### The minimum direct gap of crystals that contain tellurium: picking a crystal that meets a target

Our goal is a crystal with a minimum direct gap of 2.430 eV, allowing 0.060 eV either way. There are 10 crystals that contain tellurium to choose from, and each calculation, done with PBE0 in VASP 6.6.1, covers one of them. All crystal structures were first relaxed with LDA, and the calculations were then done on those structures. Each candidate's mean atomic mass is known in advance and listed here.

| candidate | mean atomic mass (u) |
|---|---|
| Mg3TeS2 (P3m1) | 44.1 |
| Na2Zn3Te4 (P-43m) | 83.6 |
| HgZnTe2 (R3m) | 130.3 |
| ZnCdTe2 (R3m) | 108.2 |
| Na2Ca3Te4 (P-43m) | 75.2 |
| CdTe (zinc blende) | 120.0 |
| BaCuTeF (P4/nmm) | 86.9 |
| Na2Cd3Te4 (P-43m) | 99.3 |
| HgTe (wurtzite) | 164.1 |
| Zn3TeS2 (P3m1) | 64.6 |

For crystals that contain tellurium, earlier results show the mean atomic mass and the minimum direct gap mostly moving in opposite directions, so a higher mean atomic mass suggests a smaller minimum direct gap. That guides our choice.

The first candidate is Na2Zn3Te4. Its minimum direct gap comes out as 2.744 eV.

Since the result exceeds the target, the next candidate has a higher mean atomic mass. This is Na2Cd3Te4 (99.3 u), which gives 2.617 eV.

Drawing a straight line through the last two points, we expect the target near a mean atomic mass of 122.4 u. The closest candidate left is CdTe, at 120.0 u. Its result is 2.313 eV.

A linear estimate from the last two results suggests a mean atomic mass of roughly 112.0 u. We take ZnCdTe2, whose mean atomic mass of 108.2 u is nearest, and get 2.411 eV.

This crystal meets the target, and we have found it after four runs.